Which biaxial strain in the (0001) plane gives YB2 (P6/mmm) a Drude plasma energy of 5.49 eV, within 0.02 eV? Runs with r2SCAN in the unnamed code settle it. Runs are possible only at the following settings: -3.6, -2.4, -1.2 and 0 %.

A run at 0 % yields 5.18 eV. Starting at the extreme setting left a value that is too low. Every remaining setting lies on one side. The next run uses -1.2 % and gives 5.33 eV. A straight line through the last two runs reaches the target at about -2.5 %. The nearest available setting is -2.4 %, which gives 5.49 eV. The result lies within the tolerance, so no further run is needed.